**Searching crystals of space group R-3 for a given band gap**

We look among 12 crystals of space group R-3 for one whose band gap equals 2.7 eV to within 0.1 eV. Each candidate in turn receives a WC calculation in SIESTA 5.4.2. A relaxation with PBE precedes these calculations and fixes the crystal structures.

For every candidate the mean atomic mass is already known. The table gives it.

<table>
<tr><th>candidate</th><th>mean atomic mass (u)</th></tr>
<tr><td>NaNbO3</td><td>32.78</td></tr>
<tr><td>MgCdC2O6</td><td>25.67</td></tr>
<tr><td>Ba2ScTaS6</td><td>69.29</td></tr>
<tr><td>Li2TaNbO6</td><td>38.37</td></tr>
<tr><td>LaTaPb2O6</td><td>83.03</td></tr>
<tr><td>AlGaO3</td><td>28.94</td></tr>
<tr><td>TiVO3</td><td>29.36</td></tr>
<tr><td>Na2TaNbO6</td><td>41.58</td></tr>
<tr><td>ZnCdC2O6</td><td>29.78</td></tr>
<tr><td>ZnSnO3</td><td>46.42</td></tr>
<tr><td>Cr2Se3</td><td>68.18</td></tr>
<tr><td>CaCdC2O6</td><td>27.25</td></tr>
</table>

The choice of the next candidate follows a trend seen in earlier results for crystals of space group R-3: a higher mean atomic mass mostly comes with a smaller band gap. We take ZnCdC2O6 first and obtain a band gap of 3.0 eV. Too high a value calls for a higher mean atomic mass. With 32.78 u, NaNbO3 fits, and its calculation yields 4.0 eV. Here NaNbO3 departs from the expected trend and moves away from the target, so more than the mean atomic mass matters. The search continues. We are above the target and move to ZnSnO3, whose mean atomic mass of 46.42 u is higher. This gives 1.2 eV. From a linear estimate through the last two points, the target requires a mean atomic mass near 39.11 u. The nearest remaining candidate is Li2TaNbO6, at 38.37 u, which gives 2.7 eV. This crystal matches the target 2.7 eV and ends the search after four runs.